We look for the biaxial strain in the (0001) plane that brings the mean nearest-neighbour distance of SiC (P6_3mc) to 1.850 Å, allowing a deviation of 0.002 Å. The runs are Vashishta calculations carried out in LAMMPS 22 Jul 2025. Calculations are available only at -4.5, -3, -1.5 and 0 %, so the answer has to be chosen from among these settings.

We begin at 0 % and obtain 1.882 Å.

As the value we have is too high, we use the fact that stretching a crystal usually moves its atoms apart to decide where to go next. This points to -3 %, for which the calculation gives 1.851 Å.

Since this lies within the tolerance of the target value, we stop here, having made two runs in total.